## Screening crystals of space group Pm for a target bulk modulus

The task is to find, among 16 crystals of space group Pm, one whose bulk modulus is 139.4 GPa to within 8.0 GPa. Each candidate is calculated separately with PBEsol in VASP 6.6.1. We begin from earlier calculations, which give the following volume per atom for the candidates.

```
candidate   volume per atom (Å³)
ScAlGa2N4                  11.82
YScAlGaN4                  13.14
Mg2ZnCdO4                  12.88
SiGeSn2O8                  10.37
Al2In2SeS3                 22.17
ZnGeO2                     14.18
AlIn3As2P2                 25.31
Al2Ga2PN3                  12.94
Mg2ZnCdTe4                 32.17
Mg2ZnCdSe4                 25.67
Mg3CdO4                    12.90
Ga6Sb3As2P                 25.06
MgScGaSnN4                 13.33
B4PN3                       7.26
Ga2In2SeS3                 21.82
Mg2ZnCdS4                  22.20
```

For crystals of space group Pm, earlier results show that volume per atom and bulk modulus mostly move in opposite directions: a larger volume per atom usually means a lower bulk modulus. The choice follows from this.

We begin with ZnGeO2. Its bulk modulus comes out as 30.7 GPa.

Since the value is too low, we choose SiGeSn2O8, whose volume per atom is smaller, at 10.37 Å³. Its result is 219.7 GPa.

A linear estimate based on the last two results points to a volume per atom of about 11.99 Å³. We take ScAlGa2N4, whose volume per atom of 11.82 Å³ is closest among those left, and get 176.2 GPa.

The result is above the target. We therefore turn to a crystal with a larger volume per atom, namely MgScGaSnN4 (13.33 Å³), and obtain 142.4 GPa.

No further crystals need to be checked, since this one is within the tolerance of the target.